### The net spin moment per atom of crystals that contain ruthenium and the search for a wanted value

Which of 12 crystals that contain ruthenium has a net spin moment per atom of 1.1 μB, within 0.1 μB? Calculations with PBEsol in FLEUR MaX-R8.1 answer this, one candidate at a time. The crystal structures used here had been relaxed beforehand with PBE.

The table below gives the density of states near the Fermi level of every candidate, taken from earlier calculations.

| candidate | structure | DOS within 0.2 eV of the Fermi level (states/eV per atom) |
|---|---|---|
| Ba2RuSnO6 | Fm-3m | 0.5 |
| AlNi6Ru | P4/mmm | 1.2 |
| Sr2TiRuO6 | I4/m | 0.3 |
| RuWCN | Pmm2 | 0.7 |
| BaSrRu2O6 | P4/mmm | 0.5 |
| NiCu2Ru | P4/mmm | 1.5 |
| AlNiCuRu | F-43m | 1.2 |
| CoRu | Cmme | 1.6 |
| Co3Ru | Cu3Au type | 1.6 |
| Co3RuSi4 | R3 | 0.7 |
| CoNiPtRu | Pmmm | 1.6 |
| Fe2PtRu | P4/mmm | 1.7 |

The candidates are chosen with a rule drawn from earlier results for crystals that contain ruthenium, in which those with a higher density of states near the Fermi level have mostly shown a larger net spin moment per atom. We begin with Sr2TiRuO6, for which the calculation gives 0.2 μB. Since the result falls short of the target, we turn to a higher density of states near the Fermi level and take AlNi6Ru, with 1.2 states/eV per atom, which gives 0.4 μB. The value is below the target, and the next candidate is therefore Fe2PtRu, whose density of states near the Fermi level of 1.7 states/eV per atom is higher. Its result is 1.8 μB. A straight line through the last two results puts the target at a density of states near the Fermi level of about 1.4 states/eV per atom. Of the candidates left, NiCu2Ru comes nearest, with 1.5 states/eV per atom, and it gives 0.4 μB. To raise the result, a crystal with a higher density of states near the Fermi level is chosen, namely CoRu at 1.6 states/eV per atom, and it yields 1.1 μB. CoRu meets the target with 1.1 μB, after five runs in all.